For CdTiO3 (R-3), the task is to find the pressure at which the mean nearest-neighbour distance equals 1.9528 Å to within 0.0010 Å. The runs below are r2SCAN calculations done in VASP 6.6.1. You may choose only among 0, 2, 4, 6 and 8 GPa, since no other settings can be run.

A first calculation at 0 GPa yields 1.9581 Å. We know that pressure usually brings the atoms closer together. With the current value too high, this points to 2 GPa as the next setting, which gives 1.9530 Å. Since this is close enough to 1.9528 Å, the search is complete.